# A search by linear thermal expansion coefficient at 300 K among crystals of space group I4/mmm

The task is to find, among 12 crystals of space group I4/mmm, one with a linear thermal expansion coefficient at 300 K of 6.60 ×10⁻⁶/K, within 0.40 ×10⁻⁶/K. Candidates are calculated one by one with PBEsol in Quantum ESPRESSO. We start from known values. Earlier calculations give the following shear modulus for the candidates:

```
candidate,shear modulus (GPa)
ZrPd2Si2,60.49
VAl3,105.35
Cs2HgO2,9.38
SrAg2Ge2,36.73
BaRh2P2,52.97
HfTi2C3,184.21
YCo2B2,116.16
Hf2Hg,49.68
HfAl3,89.76
YRu2Si2,83.46
TaAl3,110.13
NbAl3,111.03
```

In crystals of space group I4/mmm, the linear thermal expansion coefficient at 300 K is mostly smaller where the shear modulus is higher. Earlier results show this, and we use it to choose.

The search begins with SrAg2Ge2, whose linear thermal expansion coefficient at 300 K is 17.12 ×10⁻⁶/K. Too high. Next comes a crystal with a higher shear modulus, TaAl3 (110.13 GPa). Result: 8.79 ×10⁻⁶/K. A straight line through the last two results puts the target at a shear modulus of about 129.43 GPa. Of the candidates left, YCo2B2 comes nearest, at 116.16 GPa. It gives 6.82 ×10⁻⁶/K. This is the crystal that was sought.